Question: which of 13 films that contain aluminium has a surface energy of 1.38 J/m², within 0.05 J/m²? The surface energy is calculated one candidate at a time with PBE in Quantum ESPRESSO 7.5. Each candidate's mean nearest-neighbour distance is already known from earlier calculations, as listed below.

```
candidate         crystal structure    film  mean nearest-neighbour distance (Å)
AlCu5(001)                     P2/m  12.6 Å                               2.5644
AlIn4P5(100)                    I-4   9.3 Å                               2.4967
Al2O3(0001)                    R-3c  17.5 Å                               1.8416
Al2CoRh(110)                 P4/mmm   4.2 Å                               2.4756
SrAl2Si2(10-11)               P-3m1  13.1 Å                               2.6206
Al5Cd(001)                     P2/m  21.6 Å                               2.8683
Sc2Al(11-20)               P6_3/mmc  12.2 Å                               2.9060
Mn2ZnAl(110)                 P4/mmm   3.9 Å                               2.6094
GaAlN2(100)                  Pmn2_1   9.5 Å                               1.8716
CaAl2SiPb(11-20)               P3m1   4.3 Å                               2.6594
Al2GaInN4(100)                  I-4  11.5 Å                               1.8980
AlPt(110)                 CsCl type   6.6 Å                               2.6215
Al2InN3(11-20)                 P3m1   8.1 Å                               1.9006
```

The choice of candidates follows a trend seen earlier for films that contain aluminium. Those with a larger mean nearest-neighbour distance mostly have a lower surface energy.

Run 1, AlPt(110): 0.99 J/m². Below target. Next is Al2CoRh(110), with a smaller mean nearest-neighbour distance of 2.4756 Å: 2.06 J/m². A straight line through the last two results puts the target at a mean nearest-neighbour distance of about 2.5683 Å. Nearest remaining: AlCu5(001) (2.5644 Å), which gives 1.36 J/m². This crystal is the one that was looked for, and the search ends.